Si3GeSn2 (Imm2): strain along [001] under uniaxial stress needed for a given transverse strain

At which strain along [001] under uniaxial stress does the transverse strain of Si3GeSn2 (Imm2) reach 0.509 %, within 0.050 %? SCAN calculations in VASP answer this. Calculations are available only at -1.6, -0.8, +0.8 and +1.6 %.

First run: +1.6 %, giving −0.439 %. The current result is too low, and a crystal that is stretched in one direction usually shrinks across it. The search therefore moves to −0.8 %. This gives 0.238 %. By linear estimate from the last two runs, the target lies near −1.76 %. The run at −1.6 %, the closest setting available, gives 0.479 %. The result lies within the tolerance, and the search stops here.